We search 12 crystals that contain scandium for an effective hole mass of 1.597 mₑ, allowing a deviation of 0.200 mₑ. The calculations, one candidate at a time, use PBEsol in Quantum ESPRESSO.

The table below lists the band gap of every candidate, taken from earlier calculations.

```
candidate    structure  band gap (eV)
Na2ScH4ClO4     P4/nmm            4.5
YSc6InN8          C2/m            0.3
ScAl2GaN4         R-3m            1.2
Y2Sc2InN5           Cm            1.0
Sc2AlN3          I-4m2            2.0
ScAlGa2N4        P-42m            2.5
ScCd2CuS4        I-42m            1.3
LaScSe3           P3m1            1.3
Sc3Al3GaBN8         Pm            2.4
Y2ScGaN4           R3m            0.5
Sc2AlN3           Immm            0.4
Sc4Al3N7            Cm            0.6
```

For crystals that contain scandium, earlier results suggest that a larger band gap mostly goes with a larger effective hole mass. This trend helps us decide which candidate to try next.

The calculation for LaScSe3, our first candidate, yields 0.476 mₑ.

That falls short of the target, so we move to Sc3Al3GaBN8, which has a larger band gap of 2.4 eV. The calculation gives 1.575 mₑ.

This is the crystal we wanted, found after two runs.